The question here is at which biaxial strain in the (0001) plane the volume per atom of LuYAl2O6 (P-3m1) reaches 11.51 Å³, within 0.02 Å³. We answer it with PBE calculations in VASP 6.6.1. We were able to run the calculations at -1.6, -0.8, 0, +0.8 and +1.6 %, and at no other settings.

Starting at 0 %, we obtain 11.70 Å³. With the value too high, the choice of the next setting follows from the fact that stretching a crystal usually gives it more volume. Accordingly, -1.6 % is tried next, and it yields 11.52 Å³. Since this matches the target of 11.51 Å³ within the tolerance, no further runs are needed.